The aim is a density of 9.58 g/cm³ for NbWSiC (R3m), within 0.01 g/cm³, and the setting to vary is the biaxial strain in the (0001) plane. Each run is a PBEsol calculation in VASP. Runs are possible at 0, +1.2, +2.4 and +3.6 %, and at no other settings.

The first run, at +1.2 %, gives 9.74 g/cm³. So far the result is too high, and I know that stretching a crystal usually lowers its density. That points me to +3.6 %. It gives 9.58 g/cm³. This is near enough to 9.58 g/cm³, and the search is finished.